The task is to pick out, from 11 crystals that contain niobium, a crystal whose shear modulus is 31 GPa within 2 GPa. Each candidate is calculated in turn with SevenNet-l3i5+D3(BJ), using SevenNet. Earlier calculations give the volume per atom for every candidate, as follows:

```
candidate        structure  volume per atom (Å³)
NbRhPb        half-Heusler                20.216
ZrNb2Si3O12             P1                16.190
Li2TaNbO6             P4mm                12.678
Ta6NbSbN8O8             P1                13.661
NbInSiGeO8           I-4m2                11.282
Sr5Ta2Nb2O15         P-3m1                13.512
Nb2Mo2O11             R-3m                16.038
Rb2TaNbO6             I4mm                16.672
ScNbCl8                 P2                26.609
TaNbBi2O8             P2/c                15.803
Sc2TaNbO8               Cm                13.908
```

For crystals that contain niobium, earlier results suggest that the volume per atom and the shear modulus mostly move in opposite directions: a larger volume per atom tends to mean a lower shear modulus. I chose the candidates with this in mind. Starting with NbInSiGeO8, the result was 74 GPa. Since the result is above the target, I moved to a larger volume per atom and took NbRhPb (20.216 Å³), which gave 9 GPa. The linear estimate from the last two results is a volume per atom of about 17.192 Å³. The remaining candidate nearest to that is Rb2TaNbO6, at 16.672 Å³, and it gave 30 GPa. Since that is close enough to 31 GPa, this crystal is the one the search was meant to find, and the search ends after three runs.